The task is to find out at which pressure the density of SrCa5Li3Pt3 (Cm) equals 4.27 g/cm³, within 0.02 g/cm³, using calculations with HSE06 in the unnamed plane-wave code. Only the settings 0, 0.5, 1 and 2 GPa can be used for the runs, so we have to pick from this list.

For a start, we try 1 GPa, which gives 4.46 g/cm³.

Our result is too high, so we need to move the setting. We know that pressure raises the density. That points us to 0 GPa, which gives 4.28 g/cm³.

This result is within the tolerance, and we are done after two runs.